Our goal is to find, among 12 crystals of two elements, a crystal with a volume per atom of 15.76 Å³, to within 0.60 Å³. The volume per atom is calculated with LDA in SIESTA 5.4.2, one candidate at a time.

Here is the mean atomic mass of each candidate, known before the search starts.

| candidate | mean atomic mass (u) |
|---|---|
| PtSe2 (CdI2 type) | 117.7 |
| SiO2 (I-42d) | 20.0 |
| SiO2 (Ama2) | 20.0 |
| IrSn2 (fluorite) | 143.2 |
| PbTe (CsCl type) | 167.4 |
| PtS2 (CdI2 type) | 86.4 |
| SrB6 (Pm-3m) | 21.8 |
| NiO (rock salt) | 37.3 |
| TaS2 (P6_3/mmc) | 81.7 |
| SiO2 (R32) | 20.0 |
| PbS (Cmcm) | 119.6 |
| CaO (rock salt) | 28.0 |

Earlier results give a useful rule for crystals of two elements: where the mean atomic mass is higher, the volume per atom is mostly larger as well. We let this guide the choice.

Starting with PtSe2, the volume per atom is 20.11 Å³. The result exceeds the target. The next choice, PtS2, has a lower mean atomic mass of 86.4 u and gives 16.34 Å³. This is the one, so we stop the search here.